Controlling the mean nearest-neighbour distance of Y2TaNbO8 (P-4m2) through the biaxial strain in the (100) plane

Which biaxial strain in the (100) plane brings the mean nearest-neighbour distance of Y2TaNbO8 (P-4m2) to 2.003 Å, within 0.001 Å, was established by successive PET-MAD-S 1.6 calculations with UPET. Calculations are available only at -1.5, -1, -0.5 and 0 %, so the search is confined to these settings.

At 0 %, the initial run yields 2.012 Å.

Because stretching a crystal usually moves its atoms apart, a result that is too high points to the side of the range where -0.5 % lies, and the run at that setting gave 2.007 Å.

According to a linear estimate from the last two runs, the target lies near -0.90 %. At -1 %, the nearest setting available, the calculation yields 2.003 Å.

This is close enough to the target of 2.003 Å, and the search ended after three runs.